# Finding the biaxial strain in the (111) plane that gives Si (diamond) a desired mean nearest-neighbour distance

At which biaxial strain in the (111) plane does the mean nearest-neighbour distance of Si (diamond) come to 2.342 Å, within 0.002 Å? We settle this by calculations with PET-MAD-S 1.6 in UPET 0.3.1. Calculations are available only at the following settings: -2, -1, 0, +1 and +2 %.

Starting at 0 %, the result is 2.357 Å. With the result too high, we can rely on a simple physical fact: stretching a crystal usually moves its atoms apart. The setting that this suggests next is -1 %, and it gives 2.343 Å. Since this agrees with 2.342 Å within the tolerance, the search is complete after two runs.